Out of 9 crystals of space group I-4m2 that contain boron, one with a maximum atomic spin moment of 1.75 μB is wanted, within 0.07 μB. The maximum atomic spin moment of each candidate is calculated separately, with PBEsol in VASP.

From earlier calculations, the density of states near the Fermi level is already known for each candidate. The values are as follows.

| candidate | DOS within 0.2 eV of the Fermi level (states/eV per atom) |
|---|---|
| ErCoCuB2 | 2.16 |
| TbCoAgB2 | 1.50 |
| ErCoAgB2 | 2.20 |
| FePdB2 | 0.63 |
| FeCoB2 | 0.56 |
| FePtB2 | 0.62 |
| ErCoAuB2 | 1.63 |
| MnMoB2 | 0.35 |
| FeNiB2 | 0.60 |

In earlier results for crystals of space group I-4m2 that contain boron, the density of states near the Fermi level and the maximum atomic spin moment mostly rise together, so that a higher density of states near the Fermi level tends to mean a larger maximum atomic spin moment. The candidates are picked with this in mind.

The first candidate is TbCoAgB2, and its maximum atomic spin moment comes out at 5.89 μB. The result is above the target. We therefore move to a crystal with a lower density of states near the Fermi level, namely MnMoB2 (0.35 states/eV per atom), which gives 1.77 μB. With this result, the search for a crystal near 1.75 μB is complete.